# NaLiMn4S8 (F-43m): the lattice parameter a as a function of the pressure

The task is to determine the pressure that brings the lattice parameter a of NaLiMn4S8 (F-43m) to 9.5533 Å ± 0.0200 Å, by calculations with PBEsol in VASP 6.6.1. No setting other than 0, 5, 10 and 15 GPa is available for a run.

Run one is made at 0 GPa and gives 9.9004 Å. The current result is too high, and pressure usually shortens the lattice parameters. This points to 10 GPa as the next setting. The run there gives 9.5565 Å. The target was 9.5533 Å. This result is within the tolerance, so no further run is needed.